Finding a crystal with a given Young's modulus among crystals that contain carbon

We want to find, among 9 crystals that contain carbon, one with a Young's modulus of 180.70 GPa, give or take 9.00 GPa. Candidates are calculated one after another with SevenNet-l3i5 in SevenNet. Earlier calculations give the following formation energies for the candidates.

| candidate | structure | formation energy (eV/atom) |
|---|---|---|
| Ti5AlSiC3 | R3m | -0.84 |
| WMoC | I-4m2 | -0.05 |
| NbSiC2 | R3m | 0.06 |
| Si6SnC | P-42m | 0.20 |
| Li2Sn2C3 | R3m | 0.78 |
| TaNbC2 | Pmmn | -0.58 |
| Cr8B3C | P422 | -0.35 |
| Ti2NbP2C | P3m1 | -0.99 |
| Zr4Nb2CN5 | Pm | -1.36 |

Previous results for crystals that contain carbon point to a trend: a higher formation energy mostly comes with a lower Young's modulus. The search follows this trend.

The first candidate is WMoC, and its Young's modulus comes out as 208.59 GPa. Too high, then, so we look for a higher formation energy and pick NbSiC2 (0.06 eV/atom). The result is 179.65 GPa. This is the crystal in question, found after two runs.